Which biaxial strain in the (001) plane brings the band gap of GaAs (zinc blende) to 1.551 eV, within 0.009 eV? PBE0@PBE calculations in GPAW 26.7.0 are made at several settings to find out. Structures used here come from an earlier relaxation with PBE. The available settings are limited to -3, -2, -1 and 0 %.

A first calculation at 0 % yields 1.419 eV.

Run one, at the end of the available range, fell short of the target. This left settings on a single side only. The next choice was -2 %, with a result of 1.546 eV.

This is within the tolerance. The search ends after two runs.